We want a mean nearest-neighbour distance of 1.861 Å for Si3C (Pmn2_1), within 0.002 Å. The setting to change is the thickness of a film with (100) faces. All runs are PBEsol calculations in GPAW. The choice is limited to 5, 6.7, 8.4 and 10 Å. A run at a setting in between is not possible.

The first run, at 6.7 Å, gives 1.846 Å. The result is too low, and one run cannot tell us which way to move. At 10 Å we get 1.864 Å.

Since the target falls between the results at 6.7 Å and 10 Å, we go to 8.4 Å. There we obtain 1.860 Å. It is within the tolerance. So three runs were enough to reach the target.